The task is to locate the pressure for which the mean nearest-neighbour distance of ZrSnSe4 (Cmmm) equals 2.6295 Å, with a tolerance of 0.0020 Å. All runs use r2SCAN in VASP. Runs can be carried out at 0, 1.5, 3, 4.5 and 6 GPa, and at no other settings.

For the first run, at 0 GPa, the value obtained is 2.6539 Å. As the result is too high and pressure usually brings the atoms closer together, the search moves to 1.5 GPa. That run gives 2.6412 Å. A straight line through the last two runs reaches the target at about 2.9 GPa. The nearest available setting is 3 GPa, which gives 2.6292 Å. With this value inside the tolerance, no further runs are needed.

In order of execution, the runs are summarized in the table below.

```
pressure (GPa)  mean nearest-neighbour distance (Å)
0                                            2.6539
1.5                                          2.6412
3                                            2.6292
```